### Solving for the share of W replaced by Ta at which WSiGe (Cm) reaches a target formation energy

The share of W replaced by Ta is varied for WSiGe (Cm). The aim is a formation energy of -0.235 eV/atom, with a tolerance of 0.009 eV/atom. VASP computes each run with r2SCAN. The available settings are 0, 25, 50, 75 and 100 %. No others can be used.

We start at 50 %. The result is -0.153 eV/atom. The result exceeds the target. We need a second point to see the trend. At 100 %, the value is -0.239 eV/atom.

This matches the target of -0.235 eV/atom within the tolerance. The search ends after two runs. For exactly -0.235 eV/atom, interpolation gives a setting of about 97.7 %.